We require a crystal, from 8 crystals of the NiAs type, whose transverse speed of sound is 3.1 km/s (tolerance 0.1 km/s). Each candidate is calculated in turn with the unnamed plane-wave code at the HSE06 level. Values of volume per atom from earlier calculations are available for all candidates and are given here.

```
candidate,volume per atom (Å³)
MoC,10.2
AuPb,25.4
SrO,16.9
AuSn,23.0
MoAs,15.8
RhPb,20.3
PdPb,21.9
AuSi,17.9
```

Past results for crystals of the NiAs type suggest that a larger volume per atom mostly means a lower transverse speed of sound, and this is used to guide the search. The first candidate is RhPb, with a transverse speed of sound of 1.8 km/s. This is below the target, so a crystal with a smaller volume per atom was chosen next: MoAs, whose volume per atom is 15.8 Å³. It gives 3.9 km/s. From the last two results, a linear estimate puts the target at a volume per atom of roughly 17.5 Å³. Among those left, AuSi is nearest with 17.9 Å³. It yielded 1.4 km/s. The last two results, joined by a straight line, point to a volume per atom of about 16.5 Å³. SrO, with 16.9 Å³, is the closest remaining candidate and gives 3.1 km/s. This crystal fits the target, and the search stops here.